At what strain along [001] under uniaxial stress does the mean nearest-neighbour distance of ZrNbO4 (P4/mmm) reach 2.184 Å, to within 0.001 Å? We answer this with calculations using PBE in VASP. Only the settings 0, +0.8, +1.6 and +2.4 % are open to calculation, so the search proceeds over this list alone.

We begin at +1.6 % and obtain 2.188 Å.

So far the value is too high. Since stretching a crystal usually moves its atoms apart, the next setting should lie on the side that corrects this, and we therefore try 0 %, which gives 2.180 Å.

The straight line through the two latest runs meets the target at about +0.80 %. Taking the nearest available setting, +0.8 %, we find 2.184 Å.

That is close enough to 2.184 Å to meet the tolerance, and the search is therefore finished.